Task: find the pressure at which ZrSiO4 (I4_1/amd) has a minimum direct gap of 6.55 eV ± 0.05 eV, using r2SCAN in the unnamed plane-wave code. The available settings are -1, 0, 3, 4.2, 7, 9, 15, 18, 50, 60 and 100 GPa, and no others.

At 0 GPa, the first result is 5.46 eV. Since one run cannot tell which way raises the value, the next run is at 15 GPa, giving 5.91 eV. A straight line through the last two runs reaches the target near 36.3 GPa. The nearest available setting is 50 GPa, which gives 6.53 eV. That meets the target 6.55 eV within the tolerance. Search complete after three runs.